Finding the strain along [100] under uniaxial stress at which BaSrTi2O6 (P4mm) has the desired minimum direct gap

For BaSrTi2O6 (P4mm), the strain along [100] under uniaxial stress is sought at which the minimum direct gap equals 4.41 eV to within 0.01 eV. The calculations use PBE0 in VASP 6.6.1. Before these calculations, the structures were relaxed with PBE, which is not the method used here. Only the settings -1.2, 0, +1.2 and +2.4 % are available for runs.

At 0 %, the first calculation yields 4.56 eV. Since the result lies above the target and the direction is not yet known, a second run is made at +1.2 %, giving 4.48 eV. Drawing a straight line through the last two results places the target at about +2.3 %. The run is made at +2.4 %, the nearest setting, and gives 4.41 eV. This value meets the tolerance, and no further runs are needed.